# Candidates among crystals that contain bismuth for a required volume per atom

Which of 10 crystals that contain bismuth has a volume per atom of 11.34 Å³, within 1.00 Å³? The volume per atom is calculated with r2SCAN in VASP 6.6.1, one candidate at a time.

The following table gives the mean atomic mass, already known, for every candidate.

```
candidate	structure	mean atomic mass (u)
B4Bi3P	I-42m	87.64
In4BiP3	I-42m	95.15
BiN3	Fm-3m	62.75
Cs7Pb7BiBr24	P1	115.58
KTi2BiO6	Fm-3m	43.98
AuBi	zinc blende	202.97
Na2WBiO6	Fm-3m	53.48
RhBi	NiAs type	155.94
Rb2BiSb2	Immm	124.69
In4Bi3P	I-42m	139.65
```

For crystals that contain bismuth, a larger volume per atom has mostly been found together with a higher mean atomic mass in earlier results, and candidates are chosen on this basis. Starting with In4Bi3P, the result is 34.85 Å³. Too high a value calls for a lower mean atomic mass, and KTi2BiO6, with 43.98 u, is calculated next, yielding 11.82 Å³. The target, 11.34 Å³, is met by this crystal, which is therefore the one sought.